A beginner's guide to choosing among sheets that contain zirconium by minimum direct gap

We want to find, among 8 sheets that contain zirconium, a crystal with a minimum direct gap of 1.486 eV, allowing 0.040 eV either way. The minimum direct gap is calculated for one candidate after another with r2SCAN+rVV10 in VASP 6.6.1. Earlier calculations give the mean nearest-neighbour distance for every candidate, as shown in the following table.

```
candidate                  form  mean nearest-neighbour distance (Å)
ZrIN                   2 layers                                2.456
ZrHfSn2Se8         single layer                                2.668
ZrSeS       parallel, S over Zr                                2.608
ZrNCl                  2 layers                                2.338
ZrI2                   2 layers                                2.938
ZrHfSn2S8          single layer                                2.538
Zr2HfSnSe8             2 layers                                2.671
ZrS2                   2 layers                                2.566
```

A useful pattern from earlier results: among sheets that contain zirconium, a larger mean nearest-neighbour distance mostly comes with a smaller minimum direct gap. We will use this as a guide.

Starting with ZrI2, we get a minimum direct gap of 0.529 eV. Since the value falls short, we look for a smaller mean nearest-neighbour distance. ZrHfSn2Se8 has 2.668 Å, and its result is 1.297 eV. A linear estimate from the last two results suggests a mean nearest-neighbour distance of about 2.602 Å. Among the crystals still left, ZrSeS is nearest, at 2.608 Å. Its result is 1.484 eV. We are now close enough to the target of 1.486 eV, and this crystal is the one we wanted.